**Search among crystals of space group Cm that contain oxygen for a target Debye temperature**

Target: a Debye temperature of 411.50 K, within 8.00 K. Candidates: 11 crystals of space group Cm that contain oxygen. Each is calculated with SevenNet-l3i5 in SevenNet 0.13.0, one at a time.

The table below gives the known mean atomic mass for each candidate.

\begin{tabular}{lr}
\hline
candidate & mean atomic mass (u) \\
\hline
La2ScAlO6 & 45 \\
Mg4ZnCd2O7 & 36 \\
Mg2SiSnO6 & 29 \\
Zn2GaIn3O8 & 48 \\
MgCuO2 & 30 \\
MgCd2Hg3O6 & 79 \\
ZrHfPb2O6 & 78 \\
In2SiGeO7 & 40 \\
Rb3KTa4O12 & 61 \\
HfGeN2O & 59 \\
Na4SiGeO6 & 24 \\
\hline
\end{tabular}

The choice is guided by earlier results for crystals of space group Cm that contain oxygen. In these, the Debye temperature is mostly lower where the mean atomic mass is higher. The first candidate is Rb3KTa4O12. Its Debye temperature comes out at 272.35 K. This is too low. A crystal with a lower mean atomic mass is next: Mg4ZnCd2O7, with 36 u. It gives 527.96 K. Linear estimate: a mean atomic mass of about 47 u. Nearest candidate left: Zn2GaIn3O8, with 48 u. Result: 406.66 K. This crystal is the one that was looked for.